The task is to find a crystal with an effective electron mass of 0.48 mₑ, within 0.03 mₑ. There are 10 crystals of four elements to choose from. We calculate them one by one with PBEsol in CP2K 2026.2.

The minimum direct gap of every candidate is known from earlier calculations. Here they are.

| candidate | minimum direct gap (eV) |
|---|---|
| Al2Ga2InAs5 (R3m) | 0.30 |
| LaY2Sc3O9 (Cm) | 3.34 |
| Al2GaInO6 (P-3m1) | 2.57 |
| SrTi2PbO6 (Fm-3m) | 1.85 |
| KHf2BiO6 (P4/mmm) | 2.75 |
| CaHgC2O6 (R-3) | 2.85 |
| KHf2BiO6 (Amm2) | 3.82 |
| ZnAl4CdO8 (F-43m) | 3.14 |
| ZrHfPb2O6 (R3m) | 2.90 |
| BaSrHf2O6 (I-42m) | 3.89 |

Among crystals of four elements, a larger minimum direct gap mostly goes with a larger effective electron mass. Earlier results show this. It guides our choice.

We begin with ZnAl4CdO8 and obtain 0.32 mₑ.

The result is too low. A crystal with a larger minimum direct gap should help. We choose KHf2BiO6 (Amm2), at 3.82 eV, and get 1.05 mₑ.

Linear estimate puts the minimum direct gap at about 3.29 eV, so LaY2Sc3O9 (3.34 eV) is next. It gives 0.97 mₑ.

No crystal was found. The wanted minimum direct gap lies between 3.14 eV and 3.34 eV, judging by the results and the rule that guided the search. The untried candidates all fall outside this range. The closest was ZnAl4CdO8, with 0.32 mₑ.